Targeting a prescribed density of Zn3CdSe2S2 (P3m1) via the pressure

We determine the pressure at which the density of Zn3CdSe2S2 (P3m1) reaches 5.253 g/cm³ within 0.030 g/cm³, using PET-OMAD-S calculations in UPET 0.3.1. Calculations are available only at the following settings: 0, 2, 4, 6 and 8 GPa.

The first setting, 0 GPa, yields 4.988 g/cm³. The result so far is too low. Given that pressure raises the density, 2 GPa is chosen next and yields 5.138 g/cm³. A straight line through the last two runs reaches the target at about 3.5 GPa. The nearest available setting, 4 GPa, gives 5.273 g/cm³. This agrees with the target within the tolerance. The search ends after three runs.